Tuning the density of Sn3Pb4Se7 (R-3m) through the biaxial strain in the (0001) plane

In this section I look for the biaxial strain in the (0001) plane that brings the density of Sn3Pb4Se7 (R-3m) to 7.78 g/cm³, within 0.01 g/cm³, with calculations done in VASP at the LDA level. Only the settings -2, -1, 0, +1 and +2 % were available for the runs.

The first run, at +1 %, gives 7.64 g/cm³. It is known that stretching a crystal usually lowers its density. As the current value was too low, this pointed towards 0 %, and that run returned 7.71 g/cm³. A straight line through the last two runs reaches the target at about -1.0 %, so the next run was made at the nearest available setting, -1 %, which gives 7.78 g/cm³. That is within the tolerance, so this run concluded the search.

To give a complete picture, the runs are set out below in the same order in which they were made.

| strain (%) | density (g/cm³) |
|---|---|
| 1 | 7.64 |
| 0 | 7.71 |
| -1 | 7.78 |